This search covers 11 crystals of space group R3m and targets an effective electron mass of 0.880 mₑ within 0.030 mₑ. The effective electron mass is calculated for each candidate in turn, with PBEsol in Quantum ESPRESSO 7.5. Earlier calculations provide the following band gaps for the candidates.

```
candidate,band gap (eV)
BaSrPI,1.32
Mg2Zn5Te6S,0.71
Sr3VMnO8,1.04
MgGa3InCdO8,1.91
Y2GaInN4,1.02
MnCdS2,0.31
Sr3CaAl6O13,3.48
Cd2SeS,0.57
YScN2,2.14
Zn5Te4Se,0.69
ZnInPS,0.70
```

For crystals of space group R3m, earlier results suggest that the effective electron mass is mostly larger where the band gap is larger, and the search follows this trend.

We start with Zn5Te4Se, which gives 0.097 mₑ. The value is too low, and YScN2, having a larger band gap of 2.14 eV, is therefore examined. It gives 0.901 mₑ. This crystal fits the search, and no further candidates need to be checked.